Among 11 crystals that contain cobalt, I searched for one with a density of states near the Fermi level within 0.030 states/eV per atom of 0.844 states/eV per atom, calculating the candidates one at a time with PBE in CP2K 2026.2.

Values of the mean nearest-neighbour distance from earlier calculations are available for all candidates. They are listed here.

```
candidate	mean nearest-neighbour distance (Å)
CoAuAs2 (P-3m1)	2.498
CoPt2Si6 (P-3m1)	2.383
VCo2Sn (Heusler)	2.617
Hf2CoNi2Si4 (Imm2)	2.402
CoPt3Ge4 (Pm)	2.460
TaCoRu2 (P4/mmm)	2.700
LuGa5Co (P4/mmm)	2.608
ZrCoH3 (Cmcm)	1.755
CoSi (NiAs type)	2.319
ZrCo2 (cubic Laves)	2.582
Al5Co2Cu (Pm)	2.474
```

For crystals that contain cobalt, earlier results indicate that a larger mean nearest-neighbour distance mostly goes with a higher density of states near the Fermi level, and I chose the candidates with this in mind.

The first candidate is LuGa5Co, and its density of states near the Fermi level comes out as 0.300 states/eV per atom.

The result lies below the target, so the next candidate was TaCoRu2, with a larger mean nearest-neighbour distance of 2.700 Å. Its result is 1.152 states/eV per atom.

A straight line through the last two results puts the target at a mean nearest-neighbour distance of about 2.667 Å. Of the remaining candidates, VCo2Sn comes closest (2.617 Å), and it gives 0.846 states/eV per atom.

So this is the crystal that the search was meant to find, reached after three runs.